PBE+U calculations in VASP are used to identify, among 13 crystals of space group Im-3m, a crystal whose formation energy equals -2.699 eV/atom within 0.100 eV/atom. One candidate is calculated at a time.

Known values of the mean atomic mass are given for all candidates in the following table.

| candidate | mean atomic mass (u) |
|---|---|
| Eu3Ni6Si2 | 79 |
| Mn3AsF12 | 29 |
| Ni3AsF12 | 30 |
| Ni3BiF12 | 38 |
| Gd3Ga2Pt6 | 162 |
| Gd3Mg2Ni6 | 79 |
| Gd4Ga12Ir | 98 |
| Eu6Zn4PdRu12 | 108 |
| K4Fe3NiF12 | 31 |
| Gd3Al2Au6 | 155 |
| Eu3Zn6Ge2 | 90 |
| Ni3SbF12 | 33 |
| NaEu4B3N6 | 53 |

Earlier results for crystals of space group Im-3m show that a higher mean atomic mass mostly goes with a higher formation energy, and this trend is used to guide the choice of candidates.

A value of -1.204 eV/atom is obtained for NaEu4B3N6, the first candidate. The result lies above the target, and the next candidate is therefore Mn3AsF12, whose mean atomic mass is lower at 29 u. A value of -2.723 eV/atom is obtained. This result is within the tolerance, so this crystal was identified as the one sought.